For a set of 11 crystals of space group P4/mmm that contain nickel, a candidate with a density of states near the Fermi level of 1.161 states/eV per atom, within 0.060 states/eV per atom, was sought. The calculations were performed with FLEUR MaX-R8.1 and PBE, one candidate at a time. The structures used here were obtained from a preceding relaxation with PBEsol. The table below summarizes the mean atomic mass of the candidates, which was known prior to the search.

| candidate | mean atomic mass (u) |
|---|---|
| NiPd | 82.6 |
| Zr2NiAg | 87.3 |
| NiCu3 | 62.3 |
| MgNiH2 | 21.3 |
| Zr2NiPt | 109.1 |
| La2NiSiO6 | 46.1 |
| NiCu2Ag | 73.4 |
| FeNi3 | 58.0 |
| MnFeNi5Pt | 74.9 |
| NiPtRu2 | 114.0 |
| Al3GaNi4 | 48.2 |

Among crystals of space group P4/mmm that contain nickel, a higher mean atomic mass has been found in earlier results to go mostly with a higher density of states near the Fermi level, and the selection was guided accordingly.

1. Initially, NiPd was calculated, and its density of states near the Fermi level was found to be 1.580 states/eV per atom.
2. The result lay above the target. Accordingly, a candidate with a lower mean atomic mass was selected, namely FeNi3 (58.0 u), which gave 1.189 states/eV per atom.

Agreement within the tolerance was thereby obtained, and the search among the crystals was ended after two runs.